Problem: at which pressure does the lattice parameter a of TaNb4Ru5 (P2/m) reach 6.9331 Å, to within 0.0030 Å? This is answered by calculations with PET-OMat-S in UPET. Calculations can only be run at the following settings: 0, 2.5, 5 and 7.5 GPa.

A first calculation at 2.5 GPa yields 6.9760 Å. At present the value is too high. It is known that pressure usually shortens the lattice parameters, so the search moves to 7.5 GPa. This gives 6.9314 Å. That is close enough to the target, so we stop here.